The objective is a lattice parameter a of 3.488 Å for Co2Ni2As3P (Pmm2), to within 0.005 Å, by adjusting the pressure. Each run is a PBEsol calculation in VASP 6.6.1. Only the following settings can be evaluated: 0, 5, 10, 15 and 20 GPa.

A first calculation at 0 GPa yields 3.518 Å.

With the result too high, the next setting is chosen on the side indicated by physics: pressure usually shortens the lattice parameters. The run at 5 GPa returns 3.488 Å. This is within tolerance. The setting 5 GPa, giving 3.488 Å, is therefore accepted after two runs.